At which biaxial strain in the (001) plane does the in-plane stress of WO3 (ReO3 type) come to 4.523 GPa? The answer is found by calculations with PBEsol in VASP. A deviation of up to 1.000 GPa is accepted. Calculations are restricted to the settings -1.5, -0.75, +0.75 and +1.5 %.

The starting setting is +1.5 %. The calculated value there is 9.414 GPa. The value so far is too high. Since more stretching needs more tensile stress, the next setting is taken from the side this points to. That setting is −0.75 %. It gives −5.394 GPa.

A linear estimate from the last two runs puts the target near +0.76 %. The closest setting that can be used is +0.75 %. It gives 4.927 GPa. The result matches the target of 4.523 GPa within the tolerance. No further runs are needed.